This problem asks for the biaxial strain in the (110) plane that brings the volume per atom of CoSi2 (fluorite) to 12.432 Å³, within 0.020 Å³. Each run is an LDA calculation in VASP. A run may be performed at each of the settings 0, +1, +2 and +3 %, but at no other setting.

A first run is made at +3 %. It gives 12.652 Å³. The current value is too high. It is known that stretching a crystal usually gives it more volume, so the search continues with +1 %, which yields 12.444 Å³. This is within the tolerance, and the search ends here.